For ScInN2 (R-3m), which pressure gives a volume per atom of 11.65 Å³ within 0.02 Å³? Calculations with PET-MAD-S 1.6+D3(BJ) in UPET decide. Given: calculations can be carried out at 0, 2, 4 and 6 GPa and at no intermediate or further setting.

The first run is at 0 GPa and gives 11.77 Å³.

It is known that pressure lowers the volume per atom. With the value too high, the search moves to 4 GPa, which gives 11.55 Å³.

Estimate (straight line, last two runs): 2.2 GPa. Available setting closest to it: 2 GPa, with 11.65 Å³.

The result lies within the tolerance around the target 11.65 Å³. The search stops after three runs.